This section searches 11 crystals that contain silicon for a longitudinal speed of sound of 3.75 km/s, with a tolerance of 0.10 km/s. We compute the longitudinal speed of sound of one candidate after another with PET-OMAD-S in UPET 0.3.1.

Before any calculation, we have the mean atomic mass of every candidate, as follows.

```
candidate      structure  mean atomic mass (u)
MgSiAs2             P3m1                  50.6
NbMoSi             P-62m                  72.3
Si3Ge5SnPb            Cm                  77.3
Si7GeC8            F-43m                  22.8
SiAs2               Pa-3                  59.3
HfPtSi      half-Heusler                 133.9
In2PdSi2           P-3m1                  78.4
CaNi2Si2          I4/mmm                  42.7
Li2Al2SiGe         P-4m2                  28.1
ZrTiSi2           Pmn2_1                  48.8
SrCaSi4             P2/c                  40.0
```

The choice of the next candidate follows a trend seen in earlier results for crystals that contain silicon: a higher mean atomic mass mostly comes with a lower longitudinal speed of sound. We take SiAs2 first and obtain a longitudinal speed of sound of 5.38 km/s. We are above the target and move to Si3Ge5SnPb, whose mean atomic mass of 77.3 u is higher. This gives 4.37 km/s. A straight line through the last two results puts the target at a mean atomic mass of about 88.3 u. Among the remaining candidates, In2PdSi2 comes nearest (78.4 u), and it gives 3.69 km/s. The result meets the target of 3.75 km/s, so this crystal is the one sought.